### Tuning the minimum optical phonon frequency of Ga2TeSe (R3m) by biaxial strain in the (0001) plane

At which biaxial strain in the (0001) plane does the minimum optical phonon frequency of Ga2TeSe (R3m) reach 34.31 cm⁻¹, within 0.50 cm⁻¹? This is answered here by calculations with SevenNet-0+D3(BJ) in SevenNet 0.13.0. For reference, the available settings are -2, -1, 0, +1 and +2 %, and no others.

Starting at -2 %, the calculation gives 42.73 cm⁻¹. A value above the target at the outermost setting leaves settings on one side only. The next, -1 %, yields 39.51 cm⁻¹.

A straight line through the last two runs reaches the target at about +0.6 %. The nearest available setting is +1 %, which gives 34.19 cm⁻¹. That is close enough to the target of 34.31 cm⁻¹, and the search stops here.